**A target surface energy among films that contain magnesium**

To find which of 9 films that contain magnesium reaches a surface energy of 2.38 J/m² within 0.04 J/m², calculations with PET-OMat-S in UPET are made candidate by candidate. Values of the mean nearest-neighbour distance for all candidates are available from earlier calculations and appear below.

| candidate | crystal structure | film | mean nearest-neighbour distance (Å) |
|---|---|---|---|
| MgHg2(110) | I4/mmm | 8.3 Å | 2.960 |
| KMgBi(100) | P4/nmm | 12.2 Å | 3.179 |
| MgGaInO4(11-20) | R3m | 8.4 Å | 1.978 |
| MgCu2O3(010) | Pmmn | 19.0 Å | 1.953 |
| MgGaAu2(10-10) | P6_3/mmc | 11.4 Å | 2.677 |
| Mg3Hg2SeS4(11-20) | R3m | 8.2 Å | 2.459 |
| Mg2Si(311) | antifluorite | 22.9 Å | 2.692 |
| MgZn4Se4S(11-20) | R3m | 6.1 Å | 2.407 |
| MgAlB4(100) | Immm | 6.1 Å | 1.909 |

Earlier results for films that contain magnesium show that those with a larger mean nearest-neighbour distance mostly have a lower surface energy, which guides the choice among these candidates. The search starts with Mg2Si(311), which gives 1.11 J/m². With the result below the target, MgAlB4(100) is chosen for its smaller mean nearest-neighbour distance of 1.909 Å. It gives 2.38 J/m². So MgAlB4(100), with 2.38 J/m², is the crystal sought, found after two runs.